The aim was to find the strain along [110] under uniaxial stress at which the uniaxial stress of LuYCo4 (F-43m) reached −1.949 GPa, within 0.200 GPa. Calculations with PBE in VASP were used to answer this. The workflow allowed runs at -2, -1, +1 and +2 % and at no other settings.

The first run, at +1 %, gave 0.875 GPa. The current value was too high, and more stretching needs more tensile stress. Accordingly, −1 % was chosen as the next setting. Its run gave −0.902 GPa. A straight line through the last two runs reached the target at about −2.2 %. The nearest setting available was −2 %, which gave −1.850 GPa. This value was accepted as within the tolerance, which ended the search.

All runs were recorded in the following table in the sequence in which they were made.

\begin{tabular}{lr}
\hline
strain (\%) & uniaxial stress (GPa) \\
\hline
1 & 0.875 \\
-1 & -0.902 \\
-2 & -1.850 \\
\hline
\end{tabular}